## Using pressure to steer WMoS4 (C2/m) toward a chosen lattice parameter b

This search concerns WMoS4 (C2/m): which pressure gives a lattice parameter b of 3.21 Å, within 0.01 Å? Each run is a GFN1-xTB calculation in tblite. The settings available for the runs are 0, 1.5, 3 and 6 GPa, and no others.

The search opens with a run at 0 GPa, which gives 3.23 Å.

Because pressure usually shortens the lattice parameters and the current value is too high, the next setting to try is 1.5 GPa. This yields 3.21 Å. The result matches the target within the tolerance, so we stop here.